At which strain along [111] under uniaxial stress does the volume per atom of TiN (rock salt) come to 9.39 Å³, within 0.01 Å³? We settle this by calculations with r2SCAN in the unnamed plane-wave code. Calculations are available only at the following settings: -2, -1, 0, +1 and +2 %.

We begin at 0 % and obtain 9.48 Å³. The value so far is too high. Since stretching a crystal usually gives it more volume, the next setting to try is -2 %, which gives 9.38 Å³. That is close enough to the target of 9.39 Å³, and the search stops.